The search covers 12 films that contain zinc, with the goal of an ionisation energy of 5.70 eV to within 0.06 eV. Candidates are calculated one by one with HSE06@PBE as implemented in GPAW. The atomic positions and cell shapes were optimized in advance with another method, PBEsol.

The following table summarizes the band gap of the candidates, as obtained in earlier calculations.

```
candidate          crystal structure                     film  band gap (eV)
ZnSe(110)                zinc blende                    6.0 Å            2.9
ZnSiS3(010)                       Cc                   16.7 Å            2.8
ZnP2(001)                   P4_32_12                   18.4 Å            2.1
Mg3ZnO4(110)                       –  12 Å, Zn at the surface            2.9
Zn3Se2S(110)                       –   12 Å, S at the surface            2.7
Zn3Te2S(10-10)                     –   11 Å, S at the surface            2.3
Zn2CdSe3(10-10)               P6_3mc                   10.6 Å            2.2
Zn2Cd2S3O(11-20)                   –    8 Å, O at the surface            3.0
ZnS(11-20)                    P6_3mc                    9.5 Å            3.8
Zn2CdSeS2(100)                  Imm2                    5.9 Å            2.9
ZnBe2CdTe3Se(010)                 Cm                    8.2 Å            2.9
MgZnO2(100)                   Pmn2_1                    4.9 Å            4.0
```

Earlier results for films that contain zinc indicate that the band gap and the ionisation energy mostly rise together. Candidates with a larger band gap are therefore expected to have a higher ionisation energy.

The calculation for ZnSe(110), the first candidate, gives 6.34 eV. The result lies above the target, so the search turns to Zn2CdSe3(10-10), whose band gap of 2.2 eV is smaller. Its calculated value is 6.14 eV. The value exceeds the target. The next choice is ZnP2(001), which has a smaller band gap of 2.1 eV, and the calculation gives 5.46 eV. The search ended without a match. Judging from the results so far and the rule that guided the search, the sought crystal should have a band gap between 2.1 eV and 2.2 eV, but none of the untried candidates falls in that range. The closest result, 5.46 eV, belonged to ZnP2(001).